The question addressed is at which strain along [11-20] under uniaxial stress the density of Cu2AuI3 (P3m1) comes to 6.480 g/cm³, within 0.005 g/cm³. It is answered with PET-OMat-S calculations in UPET. The available settings are limited to -2.4, -1.2, 0, +1.2 and +2.4 %.

The search is started at 0 %, where 6.500 g/cm³ is obtained. The value obtained so far is too high. Since stretching a crystal usually lowers its density, +1.2 % was run next, and 6.477 g/cm³ was obtained. This lies within the tolerance of the target, and the search is stopped here.